## Finding the right pressure for a chosen lattice parameter b in Al3Cu3Ag2 (C2/m)

We look for the pressure that gives Al3Cu3Ag2 (C2/m) a lattice parameter b of 4.46 Å, within 0.01 Å. Each run is a PBEsol calculation in VASP. Runs were possible at a fixed set of settings only. These were 0, 2, 4 and 6 GPa.

The search begins at 0 GPa, with a result of 4.51 Å.

The search tries 2 GPa next and gets 4.49 Å. The reason for this choice is simple. The value was too high, and pressure usually shortens the lattice parameters.

The change helped but fell short. A run further along, at 6 GPa, gives 4.43 Å.

A straight line through the last two runs hits the target at about 4.0 GPa. The nearest available setting is 4 GPa. It gives 4.46 Å.

This is close enough to the target of 4.46 Å. The search stops after four runs.